We search for the pressure that brings the band gap of ZnSnSb2 (I-42d) to 0.710 eV. The tolerance is 0.020 eV. All runs use r2SCANh in the unnamed code. These calculations start from structures already relaxed with r2SCAN. The runs are limited to 0, 1, 2 and 4 GPa.

We start at 0 GPa. The result is 0.598 eV. The first run sat at the edge of the available settings. Its value came out too low. All remaining candidates lie on one side, and 2 GPa is next. It yields 0.808 eV.

A linear estimate from the last two runs points to about 1.1 GPa. We run at 1 GPa, the closest setting available. The result is 0.708 eV. This is close enough to the target of 0.710 eV. The search is complete.